Among 13 crystals that contain gold, we looked for a mean nearest-neighbour distance of 2.9267 Å to within 0.0300 Å, calculating one candidate at a time with PBEsol in the unnamed code. The candidates and their already known mean atomic masses were as follows.

```
candidate,mean atomic mass (u)
ZnAu2SiS4 (I-42m),76.96
GaAuPd2Sn (P3m1),119.65
Mg2AlAuTe4 (I-42m),97.87
Zr2AuRhSn2 (R3m),119.96
Al3Ag3AuSb (Pmm2),90.41
TaAu2 (I4/mmm),191.63
AlIn3Au2Sb6 (C222),124.66
AuO (P2_1/c),106.48
Na4AuPd3Pb4 (C222),119.75
ScAlAu (P6_3mc),89.64
La2AgAuSb4 (P-4m2),133.71
CdAgAuSiS4 (I-4),71.70
Zn6Ni5Au (Pmmm),73.56
```

Among crystals that contain gold, a higher mean atomic mass had mostly gone with a larger mean nearest-neighbour distance in earlier results, and we chose candidates accordingly.

A first calculation for Al3Ag3AuSb gave 2.6903 Å.

Too low. The next candidate, AlIn3Au2Sb6, had a higher mean atomic mass of 124.66 u and came out at 2.6955 Å.

This was too low, so a crystal with a higher mean atomic mass came next: La2AgAuSb4, whose mean atomic mass is 133.71 u. It gave 3.0048 Å.

No crystal was found. The rule used for the search, together with the results up to that point, placed the required mean atomic mass between 124.66 u and 133.71 u. None of the remaining candidates had a value there. Of the crystals computed, La2AgAuSb4 came closest, with 3.0048 Å.